The task is to find which of 10 crystals of space group I4mm has a minimum direct gap of 1.6 eV, within 0.1 eV. We calculate the minimum direct gap one candidate at a time with PBE+D3(BJ) in VASP. For each candidate, the formation energy is known from earlier calculations and appears in the following table.

```
candidate  formation energy (eV/atom)
MgSnS2                          −0.92
MgSnO2                          −1.91
MgSn3O4                         −1.59
CaZnSn2O4                       −1.62
ZnSnO2                          −1.33
Ag4I2BrCl                       −0.39
ZnCdSn2O4                       −1.10
CdSnO2                          −1.21
MgZnSn2O4                       −1.48
ZnPb3O4                         −1.11
```

For crystals of space group I4mm, earlier results link a higher formation energy to a smaller minimum direct gap in most cases, and the search follows this trend. We start with MgSn3O4, which gives 1.9 eV. The result exceeds the target. We move to a higher formation energy and take ZnSnO2 (−1.33 eV/atom), which yields 1.3 eV. The straight line through the two latest results hits the target near a formation energy of −1.46 eV/atom. MgZnSn2O4, at −1.48 eV/atom, is the nearest remaining choice and returns 1.5 eV. That result matches the target within the tolerance, and this crystal is the one the search looks for.